Which of 8 crystals of space group R3m has a transverse speed of sound of 2.18 km/s, within 0.03 km/s? This is answered by calculating the transverse speed of sound of one candidate at a time, with rev-vdW-DF2 in CP2K.

Listed below is the volume per atom for each candidate, known from calculations carried out earlier.

```
candidate  volume per atom (Å³)
ZnCd3Se3S                27.034
GeSe                     23.945
Hg2TeSe                  33.782
LiCSN                    20.091
Ge3C                     18.107
GeSnTeSe                 28.901
GeS                      21.105
Ge4SeS3                  21.967
```

Within crystals of space group R3m, previous results show an opposite trend between the two properties: as the volume per atom increases, the transverse speed of sound mostly decreases. The next candidate is chosen with this in mind.

The search begins with Hg2TeSe, which gives 1.19 km/s.

That is below the target. The next candidate therefore has a smaller volume per atom: GeSe, at 23.945 Å³, which gives 2.22 km/s.

Too high, so the next choice is ZnCd3Se3S, whose volume per atom is larger (27.034 Å³). The result is 1.77 km/s.

This search did not find a matching crystal in three runs. Its results, read together with the search rule, place the wanted volume per atom between 23.945 Å³ and 27.034 Å³. No untried candidate has a volume per atom within those bounds. The closest value obtained was 2.22 km/s, for GeSe.